The task is to find the pressure at which HgAsI2N (Amm2) has a lattice parameter c of 7.26 Å, to within 0.01 Å. The lattice parameter c is calculated with rev-vdW-DF2 in VASP. The available settings are 0, 1.5, 3 and 6 GPa, and no other values can be run.

The search begins with a run at 1.5 GPa, which gives 7.17 Å. The value so far is too low. Since pressure usually shortens the lattice parameters, the next setting to try is 0 GPa, which gives 7.26 Å. This meets the target of 7.26 Å within the tolerance, and the search ends.